### Search over pressure for the wanted minimum optical phonon frequency of Li2HfF6 (P-31m)

This part of the work searches over pressure for Li2HfF6 (P-31m) until its minimum optical phonon frequency matches 134.0 cm⁻¹ to within 0.9 cm⁻¹, using PBEsol calculations in the unnamed code. Only 0, 3, 6 and 9 GPa are open to us as settings for the runs.

We started at 0 GPa and got 152.9 cm⁻¹. A value that is too high from the very end of the range narrows things down to one side. Our next run therefore used 3 GPa, and it returned 147.1 cm⁻¹. Following a straight line through the last two runs, the target should be near 9.8 GPa. At 9 GPa, the nearest setting available, we get 134.5 cm⁻¹. With that inside the tolerance, we can stop. The search used three runs altogether.